Out of 13 crystals that contain sulfur, we want the one with a band gap of 5.65 eV, within 0.10 eV. Candidates are calculated in turn with evGW@r2SCAN, using VASP. The atoms sit where a prior HSE06 relaxation put them. For all candidates the mean atomic mass is known in advance:

<table>
<tr><th>candidate</th><th>structure</th><th>mean atomic mass (u)</th></tr>
<tr><td>ZnS</td><td>wurtzite</td><td>48.7</td></tr>
<tr><td>AgHgSI</td><td>Pmma</td><td>116.9</td></tr>
<tr><td>MgS</td><td>NiAs type</td><td>28.2</td></tr>
<tr><td>ZnS</td><td>P6_3mc</td><td>48.7</td></tr>
<tr><td>Cu4Se3C4SN4</td><td>R3m</td><td>39.2</td></tr>
<tr><td>CuCSN</td><td>R3m</td><td>30.4</td></tr>
<tr><td>CdAg2GeS4</td><td>Pmn2_1</td><td>66.1</td></tr>
<tr><td>Cd4TeSeS2</td><td>Cm</td><td>90.0</td></tr>
<tr><td>ZnS</td><td>zinc blende</td><td>48.7</td></tr>
<tr><td>MgS</td><td>rock salt</td><td>28.2</td></tr>
<tr><td>SnS2</td><td>I-42d</td><td>60.9</td></tr>
<tr><td>Mg4TeS3</td><td>Cm</td><td>40.1</td></tr>
<tr><td>LiGaS2</td><td>I-42d</td><td>35.2</td></tr>
</table>

Among crystals that contain sulfur, a higher mean atomic mass has mostly gone with a smaller band gap in earlier results. That guides which candidate we try.

We start with Cd4TeSeS2: 1.56 eV.

The result falls short, so we pick MgS (NiAs type), whose mean atomic mass is lower at 28.2 u. We get 5.69 eV.

This is the crystal we were after, found after two runs.